The task: find, among 10 crystals that contain indium, a crystal whose shear modulus is 25.3 GPa within 2.0 GPa. We run PET-OMat-S in UPET 0.3.1, one candidate at a time.

For each candidate, the mean nearest-neighbour distance is already known from earlier calculations, as listed here.

```
candidate    structure  mean nearest-neighbour distance (Å)
AlIn5As4P2        Pmm2                                2.562
In2Ni3Cu3         Pmm2                                2.576
In6Sb5N          P-4m2                                2.727
Al2Ga2InP5         R3m                                2.395
InCoAgSb        Pmn2_1                                2.633
In7As5P2           R3m                                2.636
MgGaInO4          Imma                                2.047
Mg3In       Cu3Au type                                3.172
InP          rock salt                                2.769
MgGaInSnN4          Pm                                2.043
```

In earlier results for crystals that contain indium, the shear modulus was mostly lower where the mean nearest-neighbour distance was larger. This tells us which candidate to try next.

First up is MgGaInSnN4, which gives 68.8 GPa.

That is too high, so the next pick has a larger mean nearest-neighbour distance: In6Sb5N, at 2.727 Å. It gives 18.5 GPa.

Drawing a line through the last two points, the target sits near a mean nearest-neighbour distance of 2.635 Å. In7As5P2 comes closest with 2.636 Å and gives 27.3 GPa.

That is close enough to 25.3 GPa. This crystal is the answer, and the search took three runs.